The aim is the biaxial strain in the (001) plane at which the in-plane stress of Sr3ZrTi2O9 (P4/mmm) comes to -5.5 GPa, within 1.0 GPa. The runs use PBE in VASP 6.6.1. The accessible settings are limited to -3, -1.5, +1.5 and +3 %.

Run one, at -3 %: -12.3 GPa. The current value is too low, and more stretching needs more tensile stress. This points to -1.5 % as the next setting. It gives -5.7 GPa. The result lies close enough to -5.5 GPa, within the tolerance, and the search is complete.